This section follows a search for the strain along [010] under uniaxial stress at which the volume per atom of Ni4SiGe3 (Pm) equals 12.744 Å³ within 0.005 Å³, using PBEsol in VASP 6.6.1. It is worth keeping in mind that the runs are limited to a fixed set of settings, namely -2, -1, 0, +1 and +2 %.

A first calculation at 0 % yields 12.797 Å³.

Our current result is too high. We know from physics that stretching a crystal usually gives it more volume. This points to −2 % as the next setting, and the calculation gives 12.746 Å³. This agrees with the target within the tolerance, which concludes the search.